This section reports on a search among 11 crystals that contain phosphorus for one with a density of 3.9 g/cm³, with a tolerance of 0.1 g/cm³. Each candidate is calculated in turn with PBE in VASP 6.6.1. For all candidates the mean atomic mass is available in advance. The values are as follows.

```
candidate,structure,mean atomic mass (u)
AlGa5P6,P31m,46.8
Al2GaP3,P-3m1,36.1
CoOsP3,Pm,68.4
Ga3PN2,P6/mmm,44.7
CuP,CsCl type,47.3
P3Te,Cmm2,55.1
YCuBP,P4/mmm,48.6
GaP2,P4/mbm,43.9
Ca2P,P6/mmm,37.0
P5C,P-62m,27.8
B2P3,Pm-3m,22.9
```

Within crystals that contain phosphorus, earlier results suggest that the density is mostly higher where the mean atomic mass is higher. The candidates are chosen with this in mind.

1. The search started from Ga3PN2, for which the calculated density is 5.7 g/cm³.
2. The result lies above the target. Accordingly, Al2GaP3 was selected, whose mean atomic mass of 36.1 u is lower. Its calculation yielded 3.4 g/cm³.
3. The last two results, taken on a straight line, point to a mean atomic mass of approximately 38.0 u. This is best matched among the remaining crystals by Ca2P, with 37.0 u. The result was 2.1 g/cm³.
4. Contrary to the guiding tendency, Ca2P led away from the target, which suggests that factors other than mean atomic mass play a part. Further candidates are examined below. Since the value falls short of the target, the next candidate was chosen with a higher mean atomic mass. This is GaP2, at 43.9 u, and the result was 3.9 g/cm³.

The result matches the target of 3.9 g/cm³, so this is the crystal that was looked for.